### Search for the pressure that gives GeSnTeSe (Pm) the wanted lattice parameter c

At which pressure does the lattice parameter c of GeSnTeSe (Pm) reach 11.4474 Å, within 0.0080 Å? This was determined with rev-vdW-DF2 calculations in VASP. Runs are restricted to 0, 0.5, 1 and 1.5 GPa.

At 1 GPa, the initial value is 11.4947 Å. So far the result is too high, and pressure usually shortens the lattice parameters. The search therefore moves to 1.5 GPa, where the value is 11.4500 Å. That is close enough to 11.4474 Å, and the search concludes after two runs.